The aim here is to find the pressure at which ZrTi2Pb3O9 (Cmmm) has a volume per atom of 13.20 Å³, give or take 0.03 Å³. Each run uses MACE-MPA-0 in MACE 0.3.16. For this, the options are 0, 2.5, 5 and 7.5 GPa, with nothing outside that list.

Run one is at 0 GPa and comes out at 13.43 Å³. The current value is too high. It is known that pressure lowers the volume per atom, so 5 GPa is the sensible next setting. It gives 13.01 Å³. A straight line through the last two runs reaches the target at about 2.7 GPa. The nearest available setting is 2.5 GPa, which gives 13.21 Å³. This result is within tolerance, and the search is done.

Here are all the runs from above, in the order they were carried out.

```json
[
  {"pressure (GPa)": 0, "volume per atom (Å³)": 13.43},
  {"pressure (GPa)": 5, "volume per atom (Å³)": 13.01},
  {"pressure (GPa)": 2.5, "volume per atom (Å³)": 13.21}
]
```